Here I determine, with PBEsol calculations in Quantum ESPRESSO 7.5, the share of Ga replaced by In at which Ga3AsP2 (Cmc2_1) has a band gap of 0.60 eV within 0.04 eV. Only the settings 0, 16.7, 66.7, 83.3 and 100 % can be calculated here.

The run at 100 % comes first and gives 0.29 eV. The first run uses the setting at one end of the range and gives a value that is too low. Only settings on one side remain, so 66.7 % comes next. It gives 0.57 eV. It meets the target of 0.60 eV within the tolerance, so I made no further runs.